This entry records a search for the biaxial strain in the (010) plane at which ZrTiCr2Fe2 (Amm2) has a volume per atom of 13.25 Å³, to within 0.02 Å³. All runs use PET-OMat-S in UPET. It should be recorded that runs were possible at -3, -2, -1 and 0 % and at no other settings.

Starting at -1 %, the calculation yielded 13.53 Å³. Given that stretching a crystal usually gives it more volume, a value that is too high indicates on which side the next setting should lie. Accordingly, -3 % was chosen and gave 13.26 Å³. The result agrees with the target of 13.25 Å³ within the tolerance, so no further runs are needed. The search took two runs.